Target lattice parameter c for Ta3AlCo8 (C2/m), varying the share of Ta replaced by Nb

This search looks for the share of Ta replaced by Nb that brings the lattice parameter c of Ta3AlCo8 (C2/m) to 6.764 Å, within 0.002 Å, using MACE-MPA-0 in MACE. Runs are possible only at 0, 33.3, 66.7 and 100 %.

Starting at 66.7 %: 6.794 Å. Too high. With one point the direction is unknown, so the next run is at 0 %, giving 6.764 Å. The search ends with this run, as the result lies within the tolerance.